At what pressure does the lattice parameter c of Os (hcp) reach 4.305 Å within 0.001 Å? Runs with PBEsol in Quantum ESPRESSO settle this. Calculations are available only at 0, 1.5, 3 and 6 GPa, so the answer must be chosen from these settings.

In the first run, at 0 GPa, the value obtained is 4.309 Å. Because pressure usually shortens the lattice parameters, a value that is too high calls for a move to 1.5 GPa. That setting gives 4.304 Å. The target of 4.305 Å is thereby reached within the tolerance, after two runs in total. By interpolation, a value of precisely 4.305 Å is expected near 1.20 GPa.